### Finding the pressure that gives W5MoN6 (P-6m2) a wanted lattice parameter c

The aim is to find the pressure at which W5MoN6 (P-6m2) has a lattice parameter c of 17.12 Å, to within 0.01 Å. Runs are made with PET-OMAD-S in UPET 0.3.1. Only the following settings can be run: 0, 5, 10 and 20 GPa.

A first calculation at 0 GPa gives 17.24 Å. Current value: too high. Because pressure usually shortens the lattice parameters, the search moves toward 5 GPa. Result: 17.18 Å.

A straight line through the last two runs reaches the target at about 10.0 GPa. The nearest available setting is 10 GPa, which gives 17.12 Å. This is within the tolerance, so the search stops here.

The runs made so far are gathered in the following table, in order.

```
pressure (GPa),c (Å)
0,17.24
5,17.18
10,17.12
```